Calculations with LDA in ABINIT, done one candidate at a time, are used to find which of 8 crystals that contain indium has a band gap of 1.8 eV within 0.1 eV. Structural relaxation preceded these calculations and was done with r2SCAN. For every candidate the mean atomic mass is already available:

```
candidate          mean atomic mass (u)
ScInN2 (P4/mmm)                    46.9
Li2GaInS4 (I-42m)                  40.8
LiInS2 (R-3m)                      46.5
InNi (CsCl type)                   86.8
GaInSbAs (Pmm2)                    95.3
Y3InP2N2 (P4/mmm)                  58.9
ScInBi2O6 (R3)                     67.4
In3BN4 (R-3m)                      51.4
```

Among crystals that contain indium, a higher mean atomic mass has mostly gone with a smaller band gap in earlier results, and the search uses this to choose.

Starting with In3BN4 gives 0.2 eV. Since the result falls short of the target, Li2GaInS4 follows, its mean atomic mass being lower at 40.8 u. The result is 1.8 eV. This crystal matches the target of 1.8 eV and is the one that was looked for. The search ends after two runs.